Our aim was to locate the pressure at which WGePbO6 (P2) has a density of 5.574 g/cm³, allowing a deviation of 0.050 g/cm³, and we did this through a series of PET-OMAD-S calculations in UPET 0.3.1. Our runs are restricted to 0, 0.5, 1 and 2 GPa, which means any answer must come from among these points.

The search opened with a run at 0.5 GPa, which gave 5.301 g/cm³. Since pressure raises the density, and the value found so far was too low, the search shifted to 1 GPa, where the result was 5.591 g/cm³. Since this is within the tolerance, the search was complete. Exactly 5.574 g/cm³ would, on interpolating between the runs, be reached at about 0.971 GPa.